Target: a density of 8.47 g/cm³, within 0.30 g/cm³, for one of 10 crystals of space group R-3m. Calculations are done one at a time with PBE in the unnamed plane-wave code.

Already available for all candidates is the mean atomic mass:

| candidate | mean atomic mass (u) |
|---|---|
| Ca2Cl | 39 |
| BaBeC5 | 29 |
| BaZrO2 | 65 |
| Zr2Si3 | 53 |
| Sc2Ta3O | 108 |
| Ga3O2 | 48 |
| Ba2SeS | 96 |
| Be2Rh | 40 |
| Hf3B4 | 83 |
| LaTaTl3 | 187 |

Among crystals of space group R-3m, a higher mean atomic mass mostly goes with a higher density, according to earlier results. The choice follows this.

First candidate: Ca2Cl, with a density of 1.74 g/cm³.

The result lies below the target. The next candidate therefore has a higher mean atomic mass: Ba2SeS, at 96 u, which gives 4.59 g/cm³.

Linear estimate: target at a mean atomic mass near 174 u. Of the remaining candidates, LaTaTl3 at 187 u comes closest. Result: 8.63 g/cm³.

Close enough to 8.47 g/cm³, so this crystal is the answer. Stopped after three runs.